# Formation energy of Si2SnO6 (C2) as a function of share of O replaced by S

PBEsol calculations with VASP locate the share of O replaced by S giving Si2SnO6 (C2) a formation energy of -1.34 eV/atom (tolerance 0.09 eV/atom). The accessible settings are restricted to 0, 33.3, 50, 83.3 and 100 %.

We begin at 100 % and obtain -0.48 eV/atom.

The first run, at an extreme setting, gave a value too high, so only settings on one side remain. 83.3 % is next and gives -0.81 eV/atom.

A straight line through the last two runs reaches the target at about 56 %. The nearest available setting, 50 %, gives -1.39 eV/atom.

This satisfies the tolerance, and the search is complete after three runs.